## Target surface energy of TiAlCoRu (F-43m) by varying the thickness of a film with (110) faces

Using the unnamed code and r2SCAN+rVV10, we sought the thickness of a film with (110) faces at which the surface energy of TiAlCoRu (F-43m) comes to 3.027 J/m², with a tolerance of 0.002 J/m². No setting other than 4.2, 6.3, 8.3 and 10.4 Å can be run.

A first calculation at 6.3 Å yields 3.022 J/m². This falls short of the target, but a single run cannot show the direction. At 4.2 Å, the second run yields 2.841 J/m². The last step went the wrong way, so the next run is at 10.4 Å, on the other side. It gives 3.061 J/m². The target lies between the results at 6.3 Å and 10.4 Å, so the next run is at 8.3 Å. It gives 3.027 J/m². That matches 3.027 J/m² within tolerance, so the search stops here, after four runs.